From a set of 12 films that contain gallium, a crystal with a minimum direct gap of 0.60 eV, within 0.08 eV, is to be found. For this, PBEsol calculations in Quantum ESPRESSO are carried out on one candidate after another.

Values of the mean nearest-neighbour distance from earlier calculations are available for all candidates and are collected below.

| candidate | crystal structure | film | mean nearest-neighbour distance (Å) |
|---|---|---|---|
| AlGaB2N4(11-20) | P3m1 | 4.3 Å | 1.58 |
| GaInSbAs(11-20) | P3m1 | 4.3 Å | 2.50 |
| Sc2GaN3(10-10) | P-3m1 | 8.1 Å | 2.02 |
| Ga2O3(0001) | R-3c | 13.5 Å | 1.90 |
| GaInN2(11-20) | R3m | 10.1 Å | 1.96 |
| GaIn3P4(11-20) | R3m | 8.2 Å | 2.45 |
| GaIn4SbAs4(11-20) | R3m | 6.5 Å | 2.59 |
| Ga3Sb2As(100) | I-4m2 | 4.2 Å | 2.51 |
| MgScGaO4(11-20) | R3m | 4.9 Å | 1.93 |
| Ga2AsP(11-20) | R3m | 7.8 Å | 2.36 |
| Al5Ga2N7(110) | – | 11 Å, Ga at the surface | 1.87 |
| Al2GaN3(100) | Cmc2_1 | 4.7 Å | 1.83 |

Among films that contain gallium, earlier results indicate that a larger mean nearest-neighbour distance mostly goes with a smaller minimum direct gap. The search uses this as a guide. The first crystal taken up is GaInSbAs(11-20), and its minimum direct gap is found to be 1.49 eV. The result lies above the target. Moving to a larger mean nearest-neighbour distance, the next candidate is GaIn4SbAs4(11-20) (2.59 Å), which gives 0.56 eV. The result matches the target of 0.60 eV within the tolerance, so this crystal is the one sought, found after two runs.